At which biaxial strain in the (010) plane does the maximum atomic spin moment of FeAs (Pnma) reach 0.992 μB, within 0.010 μB? Calculations with PBE in GPAW answer the question. Calculations are available only at -2.4, -1.2, 0, +1.2 and +2.4 %.

The search begins at 0 %, which gives 1.128 μB.

That is too high. To find out which way the value moves, a second run is made at +2.4 %, and it gives 1.254 μB.

The last two runs, joined by a straight line, point to about -2.6 %. The nearest setting on offer is -2.4 %. It gives 0.994 μB.

The target is reached within the tolerance, and the search finishes here.